We want to find, among 13 crystals of space group Cm, one with a band gap of 0.69 eV, give or take 0.06 eV. Candidates are calculated one after another with PBEsol in FLEUR MaX-R8.1. The crystal structures were relaxed beforehand with PBE. The table below gives the mean atomic mass of each candidate, which is already known.

| candidate | mean atomic mass (u) |
|---|---|
| TaNbCN | 75.0 |
| Al5GaN6 | 24.1 |
| Ni5Cu | 59.5 |
| Bi2SeC | 127.2 |
| ScInN2 | 46.9 |
| AlGaIn2N4 | 47.8 |
| Bi2TeC | 139.4 |
| Sc2Ge2Te5 | 97.0 |
| Ta3WC2N2 | 97.3 |
| AlInSbP | 73.6 |
| MgZnCdPbTe4 | 115.0 |
| Sc2Sn2Te5 | 107.3 |
| Ga5InN6 | 45.6 |

For crystals of space group Cm, previous results suggest that the band gap is usually smaller when the mean atomic mass is higher. This steers the search.

Starting with Ni5Cu, the result is 0.00 eV.

Too low, then, so we look for a lower mean atomic mass and pick Al5GaN6 (24.1 u). The result is 3.51 eV.

The last two results, taken on a straight line, reach the target at a mean atomic mass of approximately 52.5 u. The candidate closest to this value is AlGaIn2N4 (47.8 u), for which the result is 0.69 eV.

That matches the target of 0.69 eV, and the search stops after three runs.